The question is this. Which of 13 crystals of space group R3 has a minimum direct gap of 4.79 eV, within 0.20 eV? The minimum direct gap is calculated for one candidate at a time, with GLLB-SC in GPAW 26.7.0. A prior relaxation with PBEsol provided the crystal structures. The mean atomic mass requires no new calculation. The table shows it for every candidate.

```json
[
  {"candidate": "TiCd2SnO6", "mean atomic mass (u)": 48.74},
  {"candidate": "ScAlGaInO6", "mean atomic mass (u)": 35.25},
  {"candidate": "Ga3InO6", "mean atomic mass (u)": 42.00},
  {"candidate": "Hf3Si3N8", "mean atomic mass (u)": 52.27},
  {"candidate": "ZnCd5S6", "mean atomic mass (u)": 68.32},
  {"candidate": "ScIn3O6", "mean atomic mass (u)": 48.54},
  {"candidate": "Cd6TeSeS4", "mean atomic mass (u)": 84.11},
  {"candidate": "Sc2GaInO6", "mean atomic mass (u)": 37.04},
  {"candidate": "MgHf2CdO6", "mean atomic mass (u)": 58.97},
  {"candidate": "Sc2AlGaO6", "mean atomic mass (u)": 28.26},
  {"candidate": "Al5BN6", "mean atomic mass (u)": 19.15},
  {"candidate": "Li2VBiO6", "mean atomic mass (u)": 36.98},
  {"candidate": "AlGa2InO6", "mean atomic mass (u)": 37.72}
]
```

For crystals of space group R3, earlier results indicate that the mean atomic mass and the minimum direct gap tend to move in opposite directions. This informs which candidate to try.

1. The first candidate is ScIn3O6. Its minimum direct gap comes out as 4.36 eV.
2. The result lies below the target. We therefore turn to a crystal with a lower mean atomic mass: Ga3InO6, at 42.00 u. Its value is 4.33 eV.
3. Contrary to the guide, Ga3InO6 took us further from the target. Evidently the mean atomic mass does not decide everything. We go on. Result below target. Next candidate AlGa2InO6, whose mean atomic mass of 37.72 u is lower. It gives 4.95 eV.

With this result the target is met. The search ends here.